## Density of CaSe (rock salt) as a function of pressure

Task: find the pressure that brings the density of CaSe (rock salt) to 4.299 g/cm³ (tolerance 0.020 g/cm³). Method: PBE+D3(BJ), program: Quantum ESPRESSO 7.5. The calculations are restricted to the settings 0, 2, 4 and 6 GPa.

A first calculation at 4 GPa returns 4.180 g/cm³.

The last result is too low, and pressure raises the density. Accordingly, 6 GPa is tried next. It yields 4.297 g/cm³. The result lies within the tolerance, and the search stops here, after two runs.